The task is to find out at which pressure the minimum optical phonon frequency of Al4Sb2AsP (Pmm2) equals 57.42 cm⁻¹, within 0.60 cm⁻¹, using calculations with PBEsol in VASP 6.6.1. Only the settings 0, 2, 4 and 8 GPa can be used for the runs, so we have to pick from this list.

For a start, we try 8 GPa, which gives 47.95 cm⁻¹.

Here is what we know so far: the first run used the end of the range, and its value is too low. The remaining settings all lie on one side of it. Trying 2 GPa next, we get 57.56 cm⁻¹.

We have hit the target of 57.42 cm⁻¹ closely enough, so no more runs are needed. In total the search took two runs.

Interpolating between the runs, the value would be exactly 57.42 cm⁻¹ at about 2.09 GPa.